**Search of crystals that contain gallium for a specified value of elastic constant C13**

From a set of 12 crystals that contain gallium, a crystal with an elastic constant C13 of 113.3 GPa is sought, with a tolerance of 3.0 GPa. The elastic constant C13 is computed for one candidate at a time using PBE in the unnamed plane-wave code. The following table gives the formation energy of each candidate, taken from previous calculations.

```
candidate,structure,formation energy (eV/atom)
Y2ScGaN4,I4/mmm,-1.1532
GaIn4Sb5,I-4m2,-0.1145
ScAlGa2O6,R3,-2.4902
Ga2O3,R-3c,-1.7936
GaIn4P5,I-4m2,-0.2637
AlGa3Sb4,P-4m2,-0.1609
Sc3AlGaN5,R3m,-1.3175
MgGa2As2,R-3m,-0.3322
ZnAlGaSe4,I-4,-0.7399
GaInS2,P4/mmm,-0.3859
GaIn2Sb2P,P3m1,-0.1353
Ga3In2N5,R-3m,0.2115
```

For crystals that contain gallium, previous results indicate that the elastic constant C13 is mostly lower where the formation energy is higher. The next candidate is chosen on this basis.

1. Starting with Y2ScGaN4, the result obtained is 102.0 GPa.
2. As the result is too low, a candidate with a lower formation energy is taken next. For Sc3AlGaN5 (−1.3175 eV/atom), the calculation gives 88.3 GPa.
3. The outcome for Sc3AlGaN5 runs against the rule of thumb, as it moves away from the target. The formation energy is therefore not a complete guide, and further candidates are considered. Since the result falls short of the target, the next candidate should have a lower formation energy. Ga2O3, at −1.7936 eV/atom, is selected and yields 113.7 GPa.

This is the crystal that was sought, and the search concludes here.